## Selection of crystals of three elements by transverse speed of sound

The aim is to identify, among 9 crystals of three elements, a crystal with a transverse speed of sound within 0.1 km/s of 2.6 km/s. The transverse speed of sound is obtained with PBEsol in VASP 6.6.1 for a single candidate at a time.

The volume per atom of each candidate, known from earlier calculations, is listed in the table below.

```
candidate,structure,volume per atom (Å³)
Al2GaP3,I-4m2,20.358
K4H3Cl,Pm-3m,25.622
W3SiC4,P-43m,12.149
TlBiO3,cubic perovskite,15.297
Cd2Sb2O7,Fd-3m,12.513
K2AgP,Cmcm,27.396
Sc3ZrN4,Pm-3m,11.310
Ba2SeS3,P1,29.214
Ge4TeSe3,R3m,23.142
```

Among crystals of three elements, a larger volume per atom has generally gone together with a lower transverse speed of sound in earlier results, and the search makes use of this. Starting with Al2GaP3, one obtains a transverse speed of sound of 4.0 km/s. Being too high, this result points to a crystal with a larger volume per atom. The choice falls on K2AgP (27.396 Å³), which yields 2.0 km/s. The last two results, joined by a straight line, suggest a volume per atom of about 25.285 Å³. Among the candidates not yet calculated, K4H3Cl (25.622 Å³) is closest. It gives 2.6 km/s. Since this result is within the tolerance, the crystal in question is the one looked for.